**Which of the crystals of three elements has the transverse speed of sound I was after**

I searched 8 crystals of three elements for a transverse speed of sound of 2.4 km/s, with a tolerance of 0.1 km/s, calculating one candidate at a time with SevenNet-l3i5 in SevenNet.

The table below lists the volume per atom of every candidate, as known from earlier calculations.

\begin{tabular}{lrr}
\hline
candidate & structure & volume per atom (Å³) \\
\hline
Nb2BC & R-3m & 11.934 \\
MnCoNi6 & Amm2 & 10.907 \\
ZnCdO2 & P-4m2 & 14.596 \\
ZrHfN2 & C2 & 11.954 \\
Ti3VN4 & Pm-3m & 9.460 \\
Mn2CoPt & P4/mmm & 13.655 \\
VSiC2 & P6\_3mc & 10.834 \\
Ti3CN2 & C2/m & 9.827 \\
\hline
\end{tabular}

I chose the next candidate using a trend from earlier results: for crystals of three elements, a larger volume per atom mostly means a lower transverse speed of sound.

I began with VSiC2. Its transverse speed of sound comes out at 4.1 km/s. Since the value is too high, the next choice is Mn2CoPt, whose volume per atom is larger at 13.655 Å³. The result is 2.4 km/s. So this is the crystal I was looking for.